For 11 crystals that contain gallium, the question is which one has a Debye temperature of 256.11 K, give or take 20.00 K. The Debye temperature of each candidate is calculated in turn with PBE in the unnamed plane-wave code.

Earlier calculations give the mean nearest-neighbour distance for every candidate, as listed here.

```
candidate    structure  mean nearest-neighbour distance (Å)
GaFe3C           Pm-3m                               2.0358
Ga2TeS2             P1                               2.3705
SrAl2GaSi        P-3m1                               2.7014
YTaGa6            I4mm                               2.8310
Ga2S3             R-3c                               2.4152
GaHO2           Pmn2_1                               1.3953
Y2Ga5In         I4/mmm                               3.0646
Al2Ga3InN6          Cm                               1.9412
GaInO3            C2/m                               1.9228
AlGa2In2Sb5        R3m                               2.7383
LuGaO3             R3c                               2.0077
```

Earlier results for crystals that contain gallium show that those with a larger mean nearest-neighbour distance mostly have a lower Debye temperature. This guides the choice of candidates. First in line is Ga2S3, with a Debye temperature of 319.60 K. Too high. The search turns to SrAl2GaSi, whose mean nearest-neighbour distance of 2.7014 Å is larger, and finds 319.06 K. With the result too high, YTaGa6 follows, having a larger mean nearest-neighbour distance of 2.8310 Å. It gives 326.48 K. The result for YTaGa6 moved away from the target, against the rule of thumb, so mean nearest-neighbour distance is not all that counts. The search goes on. With the result too high, Y2Ga5In follows, having a larger mean nearest-neighbour distance of 3.0646 Å. It gives 269.40 K. The search ends here, since this crystal meets the target of 256.11 K.